This entry records a search among 8 crystals of space group P3m1 for a density of 4.613 g/cm³, within 0.090 g/cm³. I run rev-vdW-DF2 in VASP for one candidate at a time. I already have the mean atomic mass for all candidates, as follows.

```
candidate,mean atomic mass (u)
ZrMoSn2Se4S4,72.4
Zr2WSnSe8,93.1
HfPtSe2S2,99.3
VGe2SbSe5,79.2
Zr2TeS3,67.7
As4IN,73.4
BiSbS3,85.4
Pd4SnTe5Se5,105.1
```

I rely on a trend seen in earlier results for crystals of space group P3m1: those with a higher mean atomic mass mostly have a higher density. I start with HfPtSe2S2, which gives 7.565 g/cm³. The result is too high. Next is Zr2TeS3, whose mean atomic mass is lower at 67.7 u, and it gives 4.664 g/cm³. This crystal meets the target within the tolerance, and I stopped after two runs.